# Tuning the band gap of MgO (rock salt) by biaxial strain in the (001) plane

For MgO (rock salt), we search for the biaxial strain in the (001) plane that gives a band gap of 4.52 eV within 0.02 eV. The runs use PBEsol in Quantum ESPRESSO 7.5. Calculations are available only at 0, +1, +2 and +3 %.

Run one uses 0 % and gives 4.67 eV. The search began at an end of the available settings. That result exceeds the target. The next candidate is +2 %, on the only side left. It yields 4.38 eV. A linear estimate from the last two runs gives about +1.0 %. We run at +1 %, the closest setting, and obtain 4.53 eV. The tolerance is met, and the search ends here.